Target: a volume per atom of 12.581 Å³ for LiInO (P4/mmm), give or take 0.020 Å³. The setting to find is the biaxial strain in the (110) plane. Calculations are done with LDA in VASP 6.6.1. The available settings are -1.6, -0.8, 0, +0.8 and +1.6 %. There are no runs at any other setting.

The first run is at 0 % and gives 12.664 Å³. We know that stretching a crystal usually gives it more volume. With the current value too high, that points to -1.6 %, and the run there gives 12.486 Å³.

Draw a straight line through the last two points: it hits the target near -0.75 %. We take -0.8 %, the closest setting, and get 12.570 Å³. That meets the target of 12.581 Å³ within the tolerance, which ends the search.